Minimum direct gap of GeSe (Pnma) as a function of number of layers

At which number of layers does the minimum direct gap of GeSe (Pnma) come to 1.37 eV, within 0.01 eV? The question is addressed by calculations with HSE06, carried out in VASP. Before these calculations, all structures had been relaxed using rev-vdW-DF2. Runs can be carried out at 1, 2, 3 and 4 layers, and at no other settings.

Starting at 1 layer, the calculation returns 1.59 eV. Because the opening run at the extreme end of the range already produced a value above the target, the search could move in one direction only. At 3 layers the result was 1.42 eV. Although the last step went the right way, it fell short, so the next run is made further on at 4 layers. It yields 1.38 eV. With this value inside the tolerance, no further runs are needed.